Target: a density of 10.884 g/cm³ for ZrPt3Si3Ge (Pm), with a tolerance of 0.010 g/cm³. We vary the biaxial strain in the (001) plane and calculate each case with PBEsol in VASP 6.6.1. The settings we can actually compute are -2, -1, 0, +1 and +2 %, and no others.

Run one, at 0 %: 10.964 g/cm³. The value so far is too high. Since stretching a crystal usually lowers its density, the next setting to try is +2 %, and it gives 10.820 g/cm³. A straight line through the last two runs reaches the target at about +1.1 %. The nearest available setting is +1 %, and it gives 10.891 g/cm³. This is close enough to 10.884 g/cm³, within the tolerance. The search ends after three runs.